**Tuning the density of states near the Fermi level of WO2 (rutile) by thickness of a film with (100) faces**

At which thickness of a film with (100) faces does WO2 (rutile) have a density of states near the Fermi level of 0.518 states/eV per atom, within 0.009 states/eV per atom? To be answered by BLYP calculations in SIESTA. Input structures: relaxed with PBEsol. Runs are available only at 5, 7.4, 9.9 and 12.4 Å.

At 9.9 Å: 0.380 states/eV per atom. Value too low. Probe at 7.4 Å to find the direction: 0.395 states/eV per atom. Right direction, not far enough. Next at 5 Å: 0.520 states/eV per atom. That meets the tolerance. No further runs needed.

Table of runs, in the sequence in which they were carried out:

| thickness (Å) | DOS within 0.2 eV of the Fermi level (states/eV per atom) |
|---|---|
| 9.9 | 0.380 |
| 7.4 | 0.395 |
| 5 | 0.520 |